## Biaxial strain in the (11-20) plane required for a specified density in AlGa2N3 (P3m1)

Objective: find the biaxial strain in the (11-20) plane at which the density of AlGa2N3 (P3m1) reaches 5.280 g/cm³, within 0.010 g/cm³. Method: PBEsol calculations in VASP. Runs are available only at the following settings: -1, 0, +1 and +2 %.

Run 1 at 0 %: 5.213 g/cm³.

Value so far: too low. Known behaviour: stretching a crystal usually lowers its density. Next setting: -1 %, result 5.284 g/cm³.

This satisfies the tolerance, so no further runs are needed. Total: two runs.

By interpolation between the runs, exactly 5.280 g/cm³ corresponds to about -0.94 %.